The aim is to find the biaxial strain in the (001) plane that gives Mo4Se3S5 (Pm) a volume per atom of 19.169 Å³, within 0.050 Å³. This is worked out with a series of calculations using PET-MAD-S 1.6+D3(BJ) in UPET 0.3.1. Runs are possible at -1.6, -0.8, 0, +0.8 and +1.6 %, and at no other settings.

The search opens at 0 %, with a result of 18.923 Å³. Physics gives a clear hint here, since stretching a crystal usually gives it more volume. As the value so far is too low, the next step is +0.8 %, which yields 19.174 Å³. With this result inside the tolerance, the search is complete after two runs.